### Bulk modulus across crystals that contain magnesium: search for a target value

Among 10 crystals that contain magnesium, we look for one whose bulk modulus equals 61.17 GPa, within 3.00 GPa, calculating one candidate after another with MACE-MPA-0 in MACE 0.3.16.

The table below collects the formation energy of the candidates from earlier calculations.

| candidate | formation energy (eV/atom) |
|---|---|
| Mg2Zn3O5 (R3m) | -2.0402 |
| Mg2Zn3CdO6 (P31m) | -1.8933 |
| Mg3PbS4 (Pm-3m) | -1.0396 |
| Mg6ZnCdO8 (Cm) | -2.3995 |
| Mg4ZnSe5 (C2/m) | -1.0747 |
| MgHgO2 (P-4m2) | -1.5213 |
| Mg4SiGeO8 (P3m1) | -2.6668 |
| Mg2Zn2TeS3 (Amm2) | -0.9432 |
| Mg3ZnGe2O8 (R-3m) | -2.2761 |
| MgZnCd2S4 (P222_1) | -0.8775 |

Earlier results for crystals that contain magnesium show that those with a higher formation energy mostly have a lower bulk modulus. This guides the choice of the next candidate.

A calculation on Mg2Zn3O5 opens the search and returns 125.40 GPa. Since the value is too high, the next choice is MgZnCd2S4, with a higher formation energy of -0.8775 eV/atom. The calculation returns 55.71 GPa. We next calculate Mg2Zn2TeS3, whose formation energy of -0.9432 eV/atom lies nearest to the estimate of about -0.9686 eV/atom from a straight line through the last two results. It gives 50.69 GPa. The value for Mg2Zn2TeS3 departs from the target instead of approaching it, so the formation energy alone does not guide the search reliably. Further candidates follow. Since the value is too low, the next choice is Mg3PbS4, with a lower formation energy of -1.0396 eV/atom. The calculation returns 58.31 GPa. With this result, the crystal matches the target, and the search finishes.